Which of 8 crystals of space group C222 has a band gap of 5.945 eV, within 0.100 eV? We calculate the band gap one candidate at a time with PBE in the unnamed plane-wave code.

Earlier calculations provide the volume per atom of each candidate, listed below.

| candidate | volume per atom (Å³) |
|---|---|
| CuAuSn8 | 25.49 |
| CuAgSn8 | 25.58 |
| Sn2CO6 | 16.82 |
| ZrHfSi2O8 | 11.62 |
| Si2CO6 | 11.80 |
| Ge2CO6 | 13.41 |
| CuPdSn8 | 24.81 |
| Cd6TeSeS4 | 28.16 |

For crystals of space group C222, earlier results show that the band gap mostly falls as the volume per atom rises, with a larger volume per atom giving a smaller band gap. This steers the search.

The search begins with CuAuSn8. Its band gap is 0.000 eV. To bring the value up, we take Si2CO6, a crystal with a smaller volume per atom of 11.80 Å³. The result is 5.898 eV. This crystal meets the criterion, and the search closes.